The question is at which biaxial strain in the (0001) plane the volume per atom of NaMoO3 (R-3c) comes to 11.216 Å³, within 0.010 Å³. It was answered by calculations with LDA using CP2K. The settings available for the runs are limited to -0.5, 0, +0.5 and +1 %.

The search was begun at +0.5 %, where 11.250 Å³ was obtained. The result up to this point was too high. This, together with the fact that stretching a crystal usually gives it more volume, led to -0.5 % being calculated next, and 11.114 Å³ was obtained. As the target is bracketed by -0.5 % and +0.5 %, the next calculation was carried out at 0 %, which gave 11.179 Å³. The search ended without a suitable setting. The target of 11.216 Å³ lies between the results for the neighbouring settings 0 % and +0.5 %, but neither is within the tolerance. The closer of the two is +0.5 %, with 11.250 Å³, and a straight line between the two results reaches the target at about +0.26 %.